Finding the pressure at which Sc2GaN3 (Immm) reaches a target lattice parameter c

At which pressure the lattice parameter c of Sc2GaN3 (Immm) comes to 9.2853 Å, within 0.0100 Å, is settled here by calculations with r2SCAN in VASP 6.6.1. Within this work, runs are possible at 0, 5, 10 and 20 GPa and at no other settings.

Starting at 20 GPa, the calculation gives 9.0454 Å.

It is known that pressure usually shortens the lattice parameters. With the present value too low, the next run therefore uses 10 GPa, which yields 9.1531 Å.

Drawing a straight line through the last two results puts the target at about -2.3 GPa, so the next run is at 0 GPa, the nearest setting available. It gives 9.2790 Å.

Since this result is close enough to the target of 9.2853 Å, the search ends.